Screening of crystals that contain lanthanum for a target formation energy

This section describes a search among 10 crystals that contain lanthanum for a formation energy of -1.1516 eV/atom (tolerance 0.1000 eV/atom). Candidates were calculated sequentially with SevenNet-l3i5 in SevenNet.

The following table lists, for each candidate, the volume per atom established in earlier calculations.

| candidate | structure | volume per atom (Å³) |
|---|---|---|
| La3ScO6 | Amm2 | 15.92 |
| LaMg7 | P4/mmm | 25.47 |
| LaBO3 | Pnma | 12.63 |
| NaLaTiSnO6 | P4/mmm | 12.77 |
| LaMnZn2 | P4/mmm | 19.18 |
| LaAlPbO4 | I4mm | 13.34 |
| LaIn3B4O12 | R32 | 11.94 |
| LaTaGe2O6 | P4/mmm | 15.69 |
| Ba2LaNbO6 | C2/m | 16.67 |
| LaScNb2O8 | C2 | 12.84 |

Previous results for crystals that contain lanthanum show a general tendency for the formation energy to be higher when the volume per atom is larger, and candidates were chosen with this in mind. For Ba2LaNbO6, taken first, the result is -2.9816 eV/atom. This is too low, so a crystal with a larger volume per atom was chosen next: LaMg7, with a volume per atom of 25.47 Å³. It gives -0.0238 eV/atom. The value lies above the target. The next candidate, LaMnZn2, has a smaller volume per atom of 19.18 Å³ and yields -0.0512 eV/atom. After three runs, the search was stopped without a match. On the basis of the results obtained and the rule used to guide the search, the crystal sought should have a volume per atom between 16.67 Å³ and 19.18 Å³, but none of the untried candidates falls within this range. The closest value found was that of LaMnZn2, at -0.0512 eV/atom.